### Which of the crystals of space group Imm2 meets a target minimum direct gap?

The aim is to identify, from 8 crystals of space group Imm2, a crystal whose minimum direct gap equals 0.222 eV with a tolerance of 0.040 eV. Candidates are calculated one after another with PBEsol in GPAW. The geometries used here were obtained from earlier relaxations with LDA. The mean atomic mass, already known for every candidate, is listed below.

```
candidate,mean atomic mass (u)
Ga3SbAsP,73
B3SbAsP,43
YScGaN3,41
Ga2InAs3,80
ZnCd2Te2Se,104
YScInN3,48
Ga2InP3,58
Al3SbAsP,51
```

For crystals of space group Imm2, earlier data suggest that the minimum direct gap is mostly smaller where the mean atomic mass is higher, which is used to direct the search.

For the first candidate, Ga3SbAsP, the calculated minimum direct gap is 0.464 eV. As this exceeds the target, a crystal with a higher mean atomic mass is chosen next: Ga2InAs3, with 80 u, which gives 0.246 eV. The target is reproduced within the tolerance, and this crystal is accordingly selected.